### A step-by-step search among crystals that contain gallium for a target longitudinal speed of sound

Here is our question. Which of 11 crystals that contain gallium has a longitudinal speed of sound of 4.773 km/s, within 0.100 km/s? We calculate the longitudinal speed of sound for one candidate at a time, using PBEsol in the unnamed code. The mean atomic mass does not need to be calculated. The table below gives it for every candidate.

```
candidate           mean atomic mass (u)
AlGa2InSb4 (Amm2)                  96.04
Sc2GaC2 (I4/mmm)                   36.73
GaIn3SbAs3 (Amm2)                  95.09
Ga7Sb3As4 (R3m)                    82.36
AlGa2In3P6 (P31m)                  58.06
Ga3CuP2Te2 (P-4m2)                 73.73
AlGa2In2P5 (Cm)                    55.09
Lu2GaInO6 (P-6m2)                  63.05
GaP (WC type)                      50.35
GaCo3Ge2 (P6/mmm)                  65.30
Ga4InN5 (R-3m)                     46.37
```

Here is a useful pattern from earlier results. Among crystals that contain gallium, the longitudinal speed of sound is mostly lower when the mean atomic mass is higher. This guides the search.

1. We start with Ga7Sb3As4. The calculation gives 4.411 km/s.
2. The target is higher than this. We move to a crystal with a lower mean atomic mass. That is Ga3CuP2Te2, at 73.73 u. The result is 4.706 km/s.

This crystal is the one we wanted. The search ends after two runs.